Which of 12 point defects in crystals that contain lithium has a defect formation energy of 1.446 eV, within 0.200 eV? To answer this, the defect formation energy was calculated one candidate at a time using MACE-MPA-0 in MACE.

The outward shift of the neighbours of each candidate is already known from earlier calculations and is listed in the table below.

```
candidate   crystal structure                                               defect  mean outward shift of neighbours (Å)
LiBC                 P6_3/mmc                    B-on-C antisite, cell of 54 atoms                                 0.060
Li11Mg                  P-6m2           Li vacancy (site 3 of 6), cell of 47 atoms                                -0.024
Li2Mg4NiPt               R-3m                  Mg-on-Pt antisite, cell of 32 atoms                                 0.137
LiZn3                P6_3/mmc                  Zn-on-Li antisite, cell of 24 atoms                                 0.023
KLiTa2O6                 Pmm2  O vacancy (next to 2 Li and 2 Ta), cell of 29 atoms                                 0.176
LiInO                  P4/mmm                         Li vacancy, cell of 23 atoms                                 0.173
Li3PSe2S2             P-42_1m                          S vacancy, cell of 31 atoms                                -0.442
LiNbO3                    R3c                  Nb-on-Li antisite, cell of 40 atoms                                -0.024
Li5TaO5                  C2/m    Ta-on-Li antisite (site 2 of 3), cell of 33 atoms                                 0.007
Li2TaNbO6                  R3                         Nb vacancy, cell of 39 atoms                                 0.490
LiNi2P2                I4/mmm                         Ni vacancy, cell of 24 atoms                                -0.058
Li4CuAgBi2                R3m                         Cu vacancy, cell of 31 atoms                                -0.068
```

Previous results for point defects in crystals that contain lithium reveal a tendency for a larger outward shift of the neighbours to accompany a higher defect formation energy, and the candidates were chosen with this in mind.

I started with the Nb-on-Li antisite in LiNbO3, and its defect formation energy comes out as 0.709 eV.

Because the last result is too low, the Zn-on-Li antisite in LiZn3 was taken next, as its outward shift of the neighbours of 0.023 Å is larger, and the calculation gives -0.071 eV.

Against the rule of thumb, the Zn-on-Li antisite in LiZn3 moved the result further from the target, which shows that the outward shift of the neighbours alone does not decide the outcome, and the search goes on. Since the result is too low, I chose a crystal with a larger outward shift of the neighbours next, namely the Mg-on-Pt antisite in Li2Mg4NiPt (0.137 Å), and it gives 2.814 eV.

According to a straight line through the last two results, an outward shift of the neighbours of about 0.083 Å should meet the target. The closest of the remaining crystals is the B-on-C antisite in LiBC, with 0.060 Å, which gives 1.472 eV.

As this falls within the allowed deviation from 1.446 eV, this crystal is the one that was sought, and the search stopped here.